At which thickness of a film with (001) faces does the mean nearest-neighbour distance of In (I4/mmm) come to 3.3631 Å, within 0.0050 Å? Calculations with PBE, run in Quantum ESPRESSO, are used to settle this. The available settings are 4.6, 6.9, 9.1 and 11.4 Å, and runs at any other setting are not possible.

The first run, at 4.6 Å, gives 3.2930 Å.

With the starting setting at the edge of what is available and its result below the target, the search can only proceed in one direction. It moves to 6.9 Å, where the calculation returns 3.3625 Å.

This result lies within the tolerance around the target of 3.3631 Å, so the search stops here after two runs.